This example searches 11 films that contain silicon for a work function of 3.5 eV, within 0.1 eV. Using the unnamed code with PBE, we calculate the candidates one by one.

We begin with what is already known. Earlier calculations provide the mean nearest-neighbour distance for every candidate, and these values are collected here.

| candidate | crystal structure | film | mean nearest-neighbour distance (Å) |
|---|---|---|---|
| Ni3IrSi2Ge2(100) | I4mm | 4.6 Å | 2.3673 |
| Pt2SiGe(100) | – | 8 Å, Ge at the surface | 2.4733 |
| Mn2SiGe(100) | P2_1 | 9.2 Å | 2.3716 |
| ZrTaW2Si4(010) | – | 10 Å, Ta at the surface | 2.4956 |
| Si5Pb3(11-20) | R3m | 6.4 Å | 2.5463 |
| ZrTiSi2(100) | Pmn2_1 | 7.5 Å | 2.5059 |
| CoNi2AuSi4(110) | – | 9 Å, Au at the surface | 2.3253 |
| NiRuSiSn(100) | Pmn2_1 | 5.5 Å | 2.3582 |
| GdScSi2(110) | Amm2 | 8.4 Å | 2.6221 |
| MnAlNiSi(110) | F-43m | 8.0 Å | 2.4077 |
| Pd2W10Si15Ge3(010) | – | 12 Å, Pd at the surface | 2.5673 |

The choice is guided by earlier results for films that contain silicon. In these, a larger mean nearest-neighbour distance mostly comes with a smaller work function. We begin with Mn2SiGe(100). Its work function comes out as 4.3 eV. This is too high, so a crystal with a larger mean nearest-neighbour distance comes next: Si5Pb3(11-20), with 2.5463 Å. It gives 4.3 eV. This is above the target. A larger mean nearest-neighbour distance should help. GdScSi2(110) has a mean nearest-neighbour distance of 2.6221 Å, and its result is 3.6 eV. This matches the target within the tolerance, so this crystal is the one we were looking for.